Search over biaxial strain in the (001) plane for a chosen mean nearest-neighbour distance of Ni4Si3Ge (Pm)

At which biaxial strain in the (001) plane does the mean nearest-neighbour distance of Ni4Si3Ge (Pm) come to 2.319 Å, within 0.001 Å? The search answers this with PBE calculations in VASP. Calculations are available only at 0, +1, +2 and +3 %.

The search starts at 0 %. The result is 2.304 Å. A result that is too low calls for a change of setting. The change is chosen because stretching a crystal usually moves its atoms apart. +1 % is taken next. It yields 2.312 Å. A straight line through the last two runs reaches the target at about +1.9 %. The nearest available setting is +2 %. It gives 2.319 Å. The tolerance is met. The search took three runs in total.

For reference, the following table gives every run in the order in which it was made.

| strain (%) | mean nearest-neighbour distance (Å) |
|---|---|
| 0 | 2.304 |
| 1 | 2.312 |
| 2 | 2.319 |